Searching crystals that contain titanium for a target formation energy

Which of 11 crystals that contain titanium has a formation energy of -3.03 eV/atom, within 0.10 eV/atom? Formation energy is calculated one candidate at a time with PBEsol in VASP 6.6.1.

Each candidate already has a calculated volume per atom, listed below.

| candidate | structure | volume per atom (Å³) |
|---|---|---|
| Ti4NiPt3Ge4 | R3m | 16.6 |
| Ti3NiS6 | R-3 | 16.0 |
| TiAl | R-3m | 16.3 |
| BaTiAl2O6 | P4/mmm | 10.3 |
| TiRu6Mo | P-6m2 | 13.8 |
| MgTi2ZnO6 | C2/c | 12.2 |
| TiSi2C3 | Cmc2_1 | 11.1 |
| Ti6AlSn | P-6m2 | 16.8 |
| Li4ZrTi3 | I4mm | 18.8 |
| Ti2VWO8 | C222 | 11.4 |
| Hf2TiMoO8 | P-4m2 | 10.2 |

Among crystals that contain titanium, a larger volume per atom has mostly gone with a higher formation energy in earlier results. The choice follows this.

Beginning with Li4ZrTi3, the result is 0.12 eV/atom. To bring the result down, TiSi2C3 was tried, having a smaller volume per atom of 11.1 Å³. It gives -0.15 eV/atom. The result is too high, so Hf2TiMoO8 follows, its volume per atom smaller at 10.2 Å³. Result -2.97 eV/atom. That meets the target. The search ends with this crystal after three runs.